We want the thickness of a hydrogen-capped film with (111) faces at which C (diamond) has a minimum direct gap of 3.896 eV, give or take 0.020 eV. To find it we run HSE06 calculations with Quantum ESPRESSO 7.5. Before any of this, the structures had been relaxed with a different method, r2SCAN. Now, runs can be done at 4.1, 6.2, 8.2 and 10.3 Å, but not at any other setting.

First we try 10.3 Å. That gives 3.444 eV.
An extreme setting was tried first, and its value is too low. The search therefore moves to the remaining side, starting with 8.2 Å, which yields 3.567 eV.
Since the last step went the right way without reaching the target, 6.2 Å is next, and it gives 3.697 eV.
Right direction, not enough distance, so we push on to 4.1 Å, which gives 3.886 eV.
So we have hit the target of 3.896 eV within the tolerance, and it took four runs in total.